Using PET-OMat-S in UPET, candidates from 11 crystals of space group C2 that contain nitrogen are calculated one after the other until one has a Debye temperature within 10.00 K of 524.60 K. Volumes per atom for each candidate, from earlier calculations:

```
candidate    volume per atom (Å³)
Sc3B5N8                     10.23
MgZn3C4N8                   13.79
Cu2NCl                      14.84
Si3Pb3N8                    13.43
Mg3Zn3In4N8                 14.23
Mg3Zn3Ga4N8                 12.22
YScIn2N4                    13.13
Si3Ge3N8                    10.67
Ta4Nb2CN2                   13.75
YSc2In3N6                   12.84
Ge3Sn3N8                    13.49
```

Earlier results for crystals of space group C2 that contain nitrogen show that those with a larger volume per atom mostly have a lower Debye temperature. This guides the choice among the candidates. For Ta4Nb2CN2, the first candidate, the calculated Debye temperature is 401.95 K. Below target, so the next pick is YSc2In3N6, whose volume per atom, 12.84 Å³, is smaller. Result: 537.57 K. A linear estimate from the last two results places the target near a volume per atom of 12.93 Å³. The closest remaining candidate is YScIn2N4 (13.13 Å³), which gives 526.68 K. This is the crystal we were looking for, so the search stops here.